# Choosing the thickness of a hydrogen-capped film with (001) faces at which Si (diamond) attains a required minimum direct gap

This section looks for the thickness of a hydrogen-capped film with (001) faces at which the minimum direct gap of Si (diamond) comes to 0.768 eV (to within 0.040 eV). The calculations use LDA in SIESTA. The choice of settings is limited to 5.4, 10.9, 16.3 and 21.8 Å, and no further values can be calculated.

At 5.4 Å, the starting point, the result is 1.829 eV. With the first setting already at the limit of the range and its result too high, every remaining candidate lies on one side. Next in line is 10.9 Å, with a result of 1.057 eV. The last step helped but did not reach the target. The next run, further along at 16.3 Å, gives 0.795 eV. With 0.795 eV at 16.3 Å, the result is close enough to 0.768 eV, and the search ends after three runs.